The aim is to find which of 12 crystals that contain germanium has a maximum zone-centre phonon frequency without LO shift of 339.00 cm⁻¹, within 20.00 cm⁻¹. The maximum zone-centre phonon frequency without LO shift is calculated for one candidate at a time, with MACE-MPA-0 in MACE. For each candidate, the volume per atom is available from earlier calculations. The table that follows gives these values.

\begin{tabular}{lrr}
\hline
candidate & structure & volume per atom (Å³) \\
\hline
Si7GeSnC7 & P3m1 & 12.21 \\
ZrHfGe2O6 & Pmm2 & 14.43 \\
Sc2SiGeO7 & Cm & 12.35 \\
Ge2Sn2Te3Se & P4/mmm & 28.68 \\
BaGeO3 & R-3m & 13.68 \\
Si5GeSn2 & Cm & 24.11 \\
NbW2Si5Ge & Cm & 14.09 \\
Hf3Co3SiGe2 & P-6 & 15.03 \\
ZrNbGe2O8 & P-4m2 & 10.86 \\
Cu2GeO4 & I-42m & 12.51 \\
PdIrGe & P4/nmm & 16.12 \\
GeS2 & I-42d & 25.34 \\
\hline
\end{tabular}

Earlier results for crystals that contain germanium show that those with a larger volume per atom mostly have a lower maximum zone-centre phonon frequency without LO shift. This guides the choice of candidates.

Beginning with Si7GeSnC7, the calculated maximum zone-centre phonon frequency without LO shift is 827.61 cm⁻¹.

Since the result lies above the target, a crystal with a larger volume per atom is taken next: Si5GeSn2, at 24.11 Å³, which gives 391.08 cm⁻¹.

Line through the last two results: volume per atom ≈ 25.53 Å³. Nearest candidate left is GeS2 at 25.34 Å³. It gives 350.58 cm⁻¹.

This value is within the tolerance. The search thus ends after three runs with this crystal.